Wanted is the biaxial strain in the (0001) plane at which the mean nearest-neighbour distance of GaInSeS (P3m1) comes to 2.533 Å, give or take 0.002 Å. The answer comes from calculations with PET-OMat-S+D3(BJ) in UPET. Results can be obtained at 0, +1.5, +3 and +4.5 % only.

At +1.5 %, the first calculation gives 2.520 Å.
So far the value is too low. It is known that stretching a crystal usually moves its atoms apart. This points to +4.5 % as the next setting. The result is 2.548 Å.
A linear estimate from the last two runs puts the target at about +2.9 %. The closest setting on offer is +3 %. It gives 2.534 Å.
This is within the tolerance of the target. The search ends with three runs in total.

All runs are listed below in the order they were made.

| strain (%) | mean nearest-neighbour distance (Å) |
|---|---|
| 1.5 | 2.520 |
| 4.5 | 2.548 |
| 3 | 2.534 |